## The minimum direct gap of crystals that contain hafnium: selecting a candidate with a desired value

Among 13 crystals that contain hafnium, a crystal is sought with a minimum direct gap of 1.206 eV, within a tolerance of 0.100 eV. The minimum direct gap of each candidate is calculated in turn with PBEsol, using SIESTA 5.4.2.

The candidates, together with their formation energies from earlier calculations, are listed below.

```
candidate  structure  formation energy (eV/atom)
Sr2ZrHfO6       Amm2                       −3.53
Cs2HfF6        P-3m1                       −3.66
ZrHfO4          R-3m                       −3.73
SrHfO3        I4/mcm                       −3.60
HfGe3O8           Cm                       −2.08
HfGe3O8         C2/m                       −2.18
Hf2SiN4        I-42d                       −1.75
Hf2SiN4         Imma                       −1.55
BaSrHf2O6       Amm2                       −3.45
Hf2SiSnO8       Imm2                       −2.82
SrCaHf2O6     P4/mmm                       −3.49
Hf2InCuO6         R3                       −2.61
ZrHfTi2O8       C222                       −3.47
```

For crystals that contain hafnium, earlier results suggest that a higher formation energy usually accompanies a smaller minimum direct gap, and the candidates are chosen with this in mind. For ZrHfO4, the first candidate, the calculation yields 3.631 eV. To lower the result, the search moves to a higher formation energy, selecting Hf2InCuO6 (−2.61 eV/atom). The value obtained is 1.198 eV. The result matches the target of 1.206 eV, so this crystal is the one sought.